### A search through crystals that contain rubidium for a wanted value of band gap

Calculations with optB88-vdW in VASP 6.6.1, one candidate at a time, are used to find which of 9 crystals that contain rubidium has a band gap of 6.28 eV, within 0.20 eV. A relaxation with r2SCAN preceded these calculations and provided the crystal structures. For each candidate, the mean atomic mass is known in advance. It is listed here.

```
candidate   structure  mean atomic mass (u)
Rb2NaInF6       Fm-3m                    42
Rb2GeF6         Fm-3m                    40
Rb2InAgF6       Fm-3m                    51
Rb2GePbO4          C2                    64
CsRbAl2Cl6      F-43m                    49
CsRbIn2Cl6      F-43m                    66
CsRbTl2Cl6      F-43m                    84
Rb3NbO8         I-42m                    40
Rb2InCuF6       Fm-3m                    46
```

Among crystals that contain rubidium, a higher mean atomic mass mostly goes with a smaller band gap, according to earlier results. This helps us choose the next candidate.

Our first choice is CsRbAl2Cl6, which gives 2.16 eV. Too low. We therefore choose Rb2GeF6, whose mean atomic mass is lower (40 u), and find 6.32 eV. Since this crystal meets the target, the search is finished after two runs.